## Target surface energy in films that contain zinc

The question is which of 9 films that contain zinc reaches a surface energy of 0.51 J/m², with a tolerance of 0.03 J/m². Candidates are calculated individually with LDA in CP2K 2026.2. Earlier calculations give the mean nearest-neighbour distance for every candidate, as shown in the following table.

```
candidate        crystal structure   film  mean nearest-neighbour distance (Å)
CdZnS2(11-20)                 P3m1  5.9 Å                               2.3081
ZnNi2Cu(110)               Heusler  8.0 Å                               2.3933
ZnCdSe2(010)                Pmc2_1  7.2 Å                               2.4641
Zn3Hg2SeS4(010)               Imm2  5.9 Å                               2.3369
MgZnSeS(11-20)                P3m1  8.1 Å                               2.3465
ZnO(110)               zinc blende  6.4 Å                               1.8851
ScZnAlO4(11-20)                R3m  6.5 Å                               1.8597
HgZnTe2(11-20)                 R3m  8.9 Å                               2.6286
ZnCd4Se2S3(100)               Imm2  4.1 Å                               2.3879
```

The candidates are films that contain zinc. For such films that contain zinc, earlier results link a larger mean nearest-neighbour distance with a lower surface energy in most cases. The choice relies on this link. The first candidate is ZnCd4Se2S3(100), with a surface energy of 0.42 J/m². Below target. Next is MgZnSeS(11-20), chosen for its smaller mean nearest-neighbour distance (2.3465 Å), with the result 0.47 J/m². Since the value is below the target, a crystal with a smaller mean nearest-neighbour distance is chosen next. This is Zn3Hg2SeS4(010) (2.3369 Å), which gives 0.53 J/m². The result matches the target of 0.51 J/m² within the tolerance, so this crystal is the one sought.